Finding the strain along [001] under uniaxial stress that gives PdPtSiGe (Pm) a chosen volume per atom

The strain along [001] under uniaxial stress is varied for PdPtSiGe (Pm). The aim is a volume per atom of 16.084 Å³, with a tolerance of 0.004 Å³. SevenNet computes each run with SevenNet-l3i5. The search is limited to the settings -2, -1, 0, +1 and +2 %.

First run: at −2 %, the value is 16.042 Å³. The value so far is too low. We know that stretching a crystal usually gives it more volume. The next setting is therefore −1 %. It gives 16.063 Å³.

Draw a straight line through the last two points. It meets the target near 0.0 %. At 0 %, the closest setting, we get 16.083 Å³. The target of 16.084 Å³ is met within the tolerance. The search stops here.

All runs from the steps above are collected below in the order in which they were made.

```
strain (%),volume per atom (Å³)
-2,16.042
-1,16.063
0,16.083
```